Which of 8 crystals that contain hafnium has a maximum atomic spin moment of 1.379 μB, within 0.080 μB? The candidates were calculated one at a time with revTPSS in VASP 6.6.1 to answer this. The crystal structures used here had been relaxed beforehand with PBEsol.

Earlier calculations give the density of states near the Fermi level of every candidate, and these values are collected in the following table.

\begin{tabular}{lrr}
\hline
candidate & structure & DOS within 0.2 eV of the Fermi level (states/eV per atom) \\
\hline
CaHfFe2O6 & R32 & 0.417 \\
HfCoSi & half-Heusler & 1.174 \\
BaHfFe2O6 & R32 & 0.485 \\
Hf2CoNiSi2 & R3m & 1.052 \\
BaHfFe2O6 & P4/mmm & 0.465 \\
HfVO4 & I-4m2 & 0.543 \\
HfCrC2 & P4/mmm & 0.539 \\
HfFe2PbO6 & R32 & 0.461 \\
\hline
\end{tabular}

Among crystals that contain hafnium, a higher density of states near the Fermi level has mostly gone along with a smaller maximum atomic spin moment in earlier results, which served as a guide in this search.

1. For CaHfFe2O6, the first candidate, the calculated maximum atomic spin moment is 2.610 μB.
2. The value is too high, which points to a crystal with a higher density of states near the Fermi level, and Hf2CoNiSi2, whose density of states near the Fermi level is 1.052 states/eV per atom, yields 0.468 μB.
3. The value is too low, which points to a crystal with a lower density of states near the Fermi level, and HfCrC2, whose density of states near the Fermi level is 0.539 states/eV per atom, yields 1.886 μB.
4. Being too high, the result leads to HfVO4, a candidate with a higher density of states near the Fermi level of 0.543 states/eV per atom. Its calculation gives 1.032 μB.

No untried candidate lies in the range where the search now points. The results so far, read together with the guiding rule, indicate a density of states near the Fermi level between 0.539 states/eV per atom and 0.543 states/eV per atom for the wanted crystal, and every candidate not yet computed lies outside it. The search therefore concludes here, with HfVO4 at 1.032 μB as the closest result.